**The minimum direct gap of MgZnO2 (P3m1) as a function of strain along [0001] under uniaxial stress: locating a target value**

We look for the strain along [0001] under uniaxial stress that brings the minimum direct gap of MgZnO2 (P3m1) to 1.628 eV, allowing a tolerance of 0.005 eV. The calculations use PBEsol in VASP 6.6.1. Calculations are available only at -3, -1.5, 0, +1.5 and +3 %, so the answer has to be one of these settings.

We begin at −3 % and obtain 1.734 eV. The first run used a setting at the end of the available range, and its result was too high. Only settings on one side therefore remain, and the next to try is 0 %, which gives 1.692 eV.

A linear estimate based on the last two results gives about +4.6 %. The closest setting available is +3 %, and there the result is 1.626 eV. Since this is within the tolerance of the target value, the search is complete after three runs.